We are looking for a crystal with a defect formation energy of 3.679 eV, give or take 0.200 eV, among 16 point defects in crystals that contain hafnium. Each candidate is calculated in turn with PBEsol, using Quantum ESPRESSO 7.5.

The outward shift of the neighbours of each candidate is known from earlier calculations:

| candidate | crystal structure | defect | mean outward shift of neighbours (Å) |
|---|---|---|---|
| HfWO5 | Pm | O vacancy (site 3 of 5), cell of 27 atoms | 0.26 |
| HfTi2N3 | P-3m1 | Ti-on-Hf antisite, cell of 24 atoms | -0.03 |
| ZrHfN2 | P-6m2 | Zr vacancy, cell of 35 atoms | 0.09 |
| HfTiN2 | P4/mmm | N vacancy (next to 4 Hf and 2 Ti), cell of 31 atoms | 0.04 |
| Zr2HfN3 | I4/mmm | Zr vacancy, cell of 29 atoms | 0.08 |
| Sr2HfSnO6 | I4/m | Sr vacancy, cell of 29 atoms | 0.14 |
| ZrHf3Ti2N6 | P2/m | Zr-on-Hf antisite (site 1 of 2), cell of 24 atoms | 0.03 |
| Zr3HfO8 | P-4m2 | O vacancy (site 4 of 4), cell of 47 atoms | -0.05 |
| ZrHfC2 | R-3m | C vacancy (next to 6 Zr), cell of 31 atoms | 0.07 |
| HfAu2 | I4/mmm | Au vacancy, cell of 26 atoms | -0.04 |
| Zr2Hf3N5 | Immm | Hf vacancy (site 1 of 2), cell of 29 atoms | 0.09 |
| ZrHfSe4 | – | Hf-on-Zr antisite, sheet, cell of 24 atoms | -0.01 |
| HfVN2 | P-6m2 | V vacancy, +2.4% biaxial strain in the (0001) plane, cell of 35 atoms | 0.14 |
| Ba2ZrHfO6 | Fm-3m | Zr-on-Hf antisite, cell of 40 atoms | 0.01 |
| HfTiCN | R3m | C vacancy (next to 6 Ti), cell of 31 atoms | 0.10 |
| ZrHf3O8 | P-4m2 | Zr-on-Hf antisite (site 1 of 2), cell of 48 atoms | 0.01 |

Among point defects in crystals that contain hafnium, a larger outward shift of the neighbours has mostly gone with a higher defect formation energy in earlier results. The search uses this as a guide. The calculation for the Sr vacancy in Sr2HfSnO6, the first candidate, gives 9.262 eV. That is too high, so a crystal with a smaller outward shift of the neighbours is next: the Ti-on-Hf antisite in HfTi2N3, whose outward shift of the neighbours is -0.03 Å. It gives -0.062 eV. On a straight line through the last two results, the target would lie at an outward shift of the neighbours of roughly 0.04 Å. Among the remaining candidates the N vacancy in HfTiN2 comes closest, with 0.04 Å. It gives 3.629 eV. This crystal is the one sought, and the search ends.